LAK calculations in VASP, one candidate at a time, seek a minimum direct gap of 1.36 eV (within 0.10 eV) among 12 crystals that contain aluminium. The structures used here are those relaxed with PBE.

Known mean atomic mass of the candidates:

```
candidate           mean atomic mass (u)
AlInAsP (R3m)                         62
Al2O3 (C2/m)                          20
ScAl2InN4 (I-4)                       34
Al2CuAuO4 (P-6m2)                     47
AlGa3Sb4 (P-43m)                      90
Al5As2P3 (I-4m2)                      38
BaHfAl2O6 (P4/mmm)                    47
SrHfAl2O6 (Imm2)                      42
YAl3N4 (Pm-3m)                        28
Al2Ga2InAs5 (Cm)                      68
AlGa2N3 (P3m1)                        35
AlGa5N6 (P31m)                        38
```

The choice is guided by earlier results for crystals that contain aluminium: where the mean atomic mass is higher, the minimum direct gap is mostly smaller.

Al5As2P3 comes first and gives 2.29 eV. Too high, hence a higher mean atomic mass. Al2CuAuO4, at 47 u, gives 2.63 eV. Al2CuAuO4 moved the result away from the target, so the mean atomic mass is not the only factor. The search continues. To bring the value down, AlInAsP with a higher mean atomic mass (62 u) is calculated next: 1.53 eV. A straight line through the last two points calls for a mean atomic mass of about 64 u. Al2Ga2InAs5, whose mean atomic mass is 68 u, comes nearest and gives 1.38 eV. This crystal meets the target 1.36 eV within the tolerance and ends the search after four runs.